The search ran over 16 crystals of three elements, looking for a density of 6.2 g/cm³ within 0.1 g/cm³. Candidates were calculated one after another with PBE in the unnamed code. The mean atomic mass of every candidate was already known and was listed as follows.

| candidate | structure | mean atomic mass (u) |
|---|---|---|
| Ge2Sb2Se | P-3m1 | 93.6 |
| LiMg2Sn2 | P-3m1 | 58.6 |
| WSi4C | F-43m | 51.4 |
| GeSn2N2 | P-3m1 | 67.6 |
| Zn4SO3 | P-4m2 | 42.7 |
| GaGeTe | P4/mmm | 90.0 |
| Pb4TeSe3 | P4/mmm | 149.2 |
| Ga3B2As | Cmmm | 51.0 |
| MgCd3Te4 | P3m1 | 109.0 |
| ZnSn2N2 | P-3m1 | 66.2 |
| HfTeSe5 | R32 | 100.1 |
| GeSnTe2 | P4/mmm | 111.6 |
| BaBe5H10 | Pm | 12.0 |
| Ta2PtS4 | P4/mmm | 97.9 |
| NaSnS3 | R-3c | 47.6 |
| Mg2MoH | P-3m1 | 36.4 |

We relied on a trend from earlier results for crystals of three elements: a higher mean atomic mass mostly came with a higher density. The search began with Zn4SO3, at 5.1 g/cm³. It was too low, so we went for a crystal with a higher mean atomic mass. That was GeSn2N2, at 67.6 u, and it came out at 6.3 g/cm³. GeSn2N2 came out at 6.3 g/cm³, which met the target of 6.2 g/cm³. It had taken two runs.